### Finding a wanted volume per atom among crystals of two elements

This search asks which of 11 crystals of two elements has a volume per atom of 11.83 Å³ to within 0.60 Å³. Candidates are calculated one by one with PBE0, using VASP 6.6.1. The mean atomic mass is already known for every candidate and is listed below.

```
candidate         mean atomic mass (u)
BaO (rock salt)                     77
InN (wurtzite)                      64
PbO (rock salt)                    112
MgS (wurtzite)                      28
Si3N4 (P6_3/m)                      20
CdS (wurtzite)                      72
BeO (rock salt)                     13
BP (zinc blende)                    21
InAs (wurtzite)                     95
ZnTe (P6_422)                       96
ZnS (wurtzite)                      49
```

Among crystals of two elements, a higher mean atomic mass has in earlier results mostly gone with a larger volume per atom, and we use this to pick the next candidate. We start with MgS, which gives 22.61 Å³. This is too high, so we go to a crystal with a lower mean atomic mass: BeO, whose mean atomic mass is 13 u. It gives 5.88 Å³. From the last two results, a linear estimate suggests a mean atomic mass of about 18 u. We take Si3N4, the nearest remaining crystal at 20 u, and get 10.34 Å³. Linear estimation from the last two results points to a mean atomic mass of about 22 u. Next is BP, closest at 21 u, giving 11.52 Å³. This is the crystal we were after, which ends the search after four runs.